**Setting the Fermi velocity of TaNbC2 (R-3m) with the pressure: a worked example**

In this example we search for a value of the pressure. At that value, the Fermi velocity of TaNbC2 (R-3m) should be 7.867 ×10⁵ m/s, give or take 0.007 ×10⁵ m/s. We use r2SCAN in the unnamed code for every run. Only the following settings can be chosen for a run: 0, 1.5, 3 and 6 GPa.

At 3 GPa, the first calculation yields 7.902 ×10⁵ m/s. The target is lower than this. With only one run, the direction is unknown. So we also calculate at 1.5 GPa, which yields 7.867 ×10⁵ m/s. This is within the tolerance. So the search stops here.